Goal for Al2PN (P3m1): find the thickness of a film with (11-20) faces at which its mean nearest-neighbour distance reaches 1.973 Å, within 0.001 Å. We calculate this with PBE in the unnamed plane-wave code. The available settings are limited to 5.2, 8.7, 12.2 and 15.7 Å, and the answer must be sought among these.

Run 1 at 12.2 Å gives 1.997 Å. Above target. A second run at 5.2 Å should show the direction. It gives 1.974 Å. Close enough to 1.973 Å, so we're done.